Among 8 crystals that contain iron, I search for a density of states near the Fermi level of 0.40 states/eV per atom within 0.01 states/eV per atom, using rev-vdW-DF2 in VASP for one candidate after another. I used structures that had been relaxed beforehand with PBE.

The mean atomic mass of each candidate is already known and is listed below.

```
candidate  structure  mean atomic mass (u)
Mn5FeSn2        Amm2                 70.99
KFe2As2       I4/mmm                 60.13
Fe5Co3Pt2     P4/mmm                 84.62
Fe2CoNi5        Pmmm                 58.01
MnFe2Co         P4mm                 56.39
Fe2Ni5Pt        Pmmm                 75.03
Al3FeCo4      P4/mmm                 46.57
FeGe          P6/mmm                 64.24
```

For crystals that contain iron, a higher mean atomic mass has mostly gone with a higher density of states near the Fermi level in earlier results, and this guided my choice.

I start with MnFe2Co, whose density of states near the Fermi level comes out at 0.79 states/eV per atom. To bring the value down, I pick Al3FeCo4, with a lower mean atomic mass (46.57 u), and get 0.40 states/eV per atom. The target is met by Al3FeCo4, at 0.40 states/eV per atom, after two runs.